This section reports on a search for the pressure at which GaInP2 (P3m1) attains a band gap of 1.05 eV, with a tolerance of 0.01 eV. All runs use SCAN in GPAW 26.7.0. The geometries were not relaxed in the present calculations. They had been relaxed earlier with PBEsol. Only the settings 0, 0.5, 1 and 1.5 GPa are open to calculation in the present work.

The initial run was made at 0 GPa and produced 1.02 eV. The starting setting was the most extreme one available. Its value fell short of the target. Settings on the far side do not exist, so the search moved the other way. With 1 GPa, the value is 1.09 eV.

A straight line through the last two runs reaches the target at about 0.43 GPa. The nearest available setting is 0.5 GPa, which gave 1.05 eV. The search is therefore complete, having required three runs in total.